Search over 12 elemental crystals for a longitudinal speed of sound of 7.1 km/s within 0.2 km/s. Method: r2SCAN+rVV10 in VASP, one candidate per run.

Each candidate's volume per atom, taken from earlier calculations, is listed below.

| candidate | structure | volume per atom (Å³) |
|---|---|---|
| Ta | bcc | 18.00 |
| Si | P6_3/mmc | 20.02 |
| Te | Pmma | 32.20 |
| Sn | diamond | 34.90 |
| C | diamond | 5.64 |
| Pt | fcc | 15.22 |
| W | bcc | 15.67 |
| Os | hcp | 14.00 |
| Pb | diamond | 40.90 |
| Rh | fcc | 13.66 |
| As | Pm-3m | 19.72 |
| Ru | fcc | 13.49 |

Among elemental crystals, a larger volume per atom has mostly gone with a lower longitudinal speed of sound in earlier results, and the choice follows this. The first run, for Ta, gives 4.2 km/s. Too low, hence Ru, with volume per atom 13.49 Å³, which is smaller. It gives 7.1 km/s. The result meets 7.1 km/s within the tolerance, and this crystal is the one looked for.